## Which of the crystals of space group P-4m2 has the wanted volume per atom

Goal: which of 13 crystals of space group P-4m2 has a volume per atom of 22.49 Å³, within 0.90 Å³? Volume per atom calculated one candidate at a time, with vdW-DF-cx in VASP. Mean atomic mass for all candidates, known beforehand:

```
candidate,mean atomic mass (u)
Co3Ni3CuPt,76.4
Hg2PbP2,134.1
HgCdSe2,117.7
MnCo3Ni3Pt,75.4
HgPbSe2,141.4
TiFe2Co2Ni7,57.4
ZrHfO4,55.6
Fe2Co3Ni3,58.1
Co3Ni3PtW,91.5
HfSnO4,60.2
HgPbTe2,165.7
HgPbS2,118.0
Cd2PbP2,98.8
```

Earlier results on crystals of space group P-4m2: mean atomic mass and volume per atom mostly rise together. A higher mean atomic mass usually means a larger volume per atom. This guides which candidate to try.

Began with HgCdSe2, which gives 29.01 Å³. Too high. Next comes Cd2PbP2, whose mean atomic mass is lower at 98.8 u. Its result is 22.86 Å³. The crystal we looked for is found. The search ends.